For Ti6Si2B (P-62m), which biaxial strain in the (0001) plane gives a mean nearest-neighbour distance of 2.472 Å, to within 0.001 Å? Calculations with PBEsol, run in VASP, will tell us. The set of available settings is limited to -0.8, 0, +0.8 and +1.6 %.

Starting at 0 %, we obtain 2.479 Å.

The value so far is too high. Since stretching a crystal usually moves its atoms apart, the next setting should be −0.8 %, which gives 2.472 Å.

This is within the tolerance, so the search stops here.